One candidate at a time, the effective electron mass of 10 crystals that contain silver is calculated with PBEsol in GPAW 26.7.0 until one comes to 0.291 mₑ within 0.020 mₑ.

Earlier calculations give the following band gap for each candidate.

| candidate | structure | band gap (eV) |
|---|---|---|
| Ag2HgGeS4 | I-4 | 0.335 |
| MgCuAgSiSe4 | I-4 | 0.650 |
| AlAg2BSe4 | I-4 | 1.231 |
| Li2AgSbBr6 | Fm-3m | 0.536 |
| CsKAgSbCl6 | P4/nmm | 1.111 |
| LuAgSe2 | P2_12_12_1 | 0.988 |
| Cs2AgBiCl6 | Fm-3m | 1.550 |
| CsAg3Cl4 | Pm-3m | 1.003 |
| Cs2AgBiBr6 | Fm-3m | 1.068 |
| ScAgSeS | Cc | 1.537 |

In crystals that contain silver, as earlier results show, a larger effective electron mass mostly accompanies a larger band gap. The search uses this as a guide. The first candidate is CsKAgSbCl6, with an effective electron mass of 0.351 mₑ. Too high, so the search moves to a smaller band gap and takes CsAg3Cl4, with 1.003 eV. The result is 0.284 mₑ. That matches the target of 0.291 mₑ within the tolerance, so this is the crystal looked for, found after two runs.